# Which of the crystals that contain indium has the required elastic constant C12

We look among 11 crystals that contain indium for one with an elastic constant C12 of 23 GPa, to within 5 GPa. Each candidate is calculated separately with MACE-MPA-0 in MACE 0.3.16. Earlier calculations give the following values of formation energy for the candidates:

```
candidate	formation energy (eV/atom)
InCd2Ag4Pd (R-3m)	-0.08
InNiAg (P3m1)	0.01
ZnIn2SiO6 (P-6m2)	-1.82
Sc2AlInO6 (P-6m2)	-2.96
Al2In3As3P2 (R3m)	-0.33
YSc2In2N5 (R-3m)	-0.99
Mg3InB (Pm-3m)	0.17
ScAl2InN4 (I-4)	-1.08
AlIn2Sb2N (P3m1)	0.03
GaIn2As2N (P3m1)	-0.04
AlIn2P2N (P3m1)	-0.17
```

Among crystals that contain indium, a higher formation energy has mostly gone with a lower elastic constant C12 in earlier results, and this guides which candidate to try next.

The calculation for AlIn2Sb2N, our first candidate, returns 38 GPa. Too high. We move to a crystal with a higher formation energy, namely Mg3InB (0.17 eV/atom), which gives 25 GPa. This is close enough to the target, and the search among the candidates ends here after two runs.